This section follows a search through 11 crystals that contain mercury for a maximum zone-centre phonon frequency without LO shift of 266.36 cm⁻¹, with a tolerance of 7.00 cm⁻¹, where each candidate was calculated in turn with vdW-DF-C09 in SIESTA.

For each candidate, the mean nearest-neighbour distance is already known from previous calculations and is shown below.

```
candidate          mean nearest-neighbour distance (Å)
HgSnS2 (P4/mmm)                                   2.80
HgCl2 (R-3m)                                      2.69
HgS (P6_3mc)                                      2.56
MgHgO2 (R-3m)                                     2.03
GaHgSe2 (R-3m)                                    2.76
CdHgTeS (P3m1)                                    2.61
Zr3Ti3Hg2 (R32)                                   2.73
SrHgBr3 (R3c)                                     2.98
Cs2HgS (Heusler)                                  3.54
SrHgCl3 (R3c)                                     2.85
Cs2HgSe (Heusler)                                 3.60
```

Earlier results for crystals that contain mercury show that those with a larger mean nearest-neighbour distance mostly have a lower maximum zone-centre phonon frequency without LO shift, and this guided the choice of candidates.

Cs2HgSe is taken first, and its maximum zone-centre phonon frequency without LO shift comes to 99.71 cm⁻¹. To raise the value, the search moves to a smaller mean nearest-neighbour distance and takes SrHgBr3 (2.98 Å), which gives 139.53 cm⁻¹. Since the result lies below the target, the next candidate has a smaller mean nearest-neighbour distance. It is HgS, at 2.56 Å, and it gives 300.68 cm⁻¹. Since the result lies above the target, the next candidate has a larger mean nearest-neighbour distance. It is HgCl2, at 2.69 Å, and it gives 230.14 cm⁻¹. Drawing a straight line through the last two points gives a mean nearest-neighbour distance of roughly 2.62 Å for the target, and the nearest remaining candidate, CdHgTeS (2.61 Å), yields 265.55 cm⁻¹. This crystal meets the target within the tolerance and ends the search.